I was looking for one among 14 films that contain sulfur with an ionisation energy of 5.166 eV, to within 0.070 eV. Each candidate was calculated in turn in GPAW using LDA. The structures were not relaxed in these runs, as that had already been done with r2SCAN.

The table below lists the band gap of each candidate, taken from earlier calculations.

```
candidate           crystal structure    film  band gap (eV)
Li2SO4(100)                    P2_1/c   8.1 Å            5.9
BPS4(100)                         I-4  13.2 Å            2.1
SnPbTeS(100)                     Pmmn   8.7 Å            0.5
Zn2BeS3(11-20)                   P3m1   3.7 Å            3.3
TlS(101)                       I4/mcm   5.1 Å            1.3
ZnHgSeS(11-20)                    R3m   8.1 Å            1.1
Li3AlGa2Se3S3(010)                 Cm  16.5 Å            1.1
PbS(110)                    rock salt   8.3 Å            1.2
Ca3SeS2(11-20)                  P-6m2   8.0 Å            2.1
Mg2SeS(100)                      Pmmn   9.4 Å            0.9
ZnS(110)                  zinc blende   5.7 Å            2.3
NaHS(001)                      P2_1/m  11.6 Å            3.0
MgZn2CdS4(010)                     Cm   7.8 Å            2.4
CdHg4S5(100)                     Imm2   4.2 Å            1.4
```

Among films that contain sulfur, earlier results showed band gap and ionisation energy mostly rising together: a larger band gap usually meant a higher ionisation energy. This guided the choice.

First I calculated Zn2BeS3(11-20). Its ionisation energy was 6.606 eV.

Too high, so I moved to a smaller band gap and tried ZnHgSeS(11-20), whose band gap is 1.1 eV. The result was 5.901 eV.

That was too high, so I took a crystal with a smaller band gap next: SnPbTeS(100), with a band gap of 0.5 eV. It gave 4.477 eV.

A straight line through the last two results put the target at a band gap of about 0.8 eV. Of the crystals left, Mg2SeS(100) came nearest (0.9 eV), and it gave 5.185 eV.

That matched the target of 5.166 eV within the tolerance, which made this crystal the answer.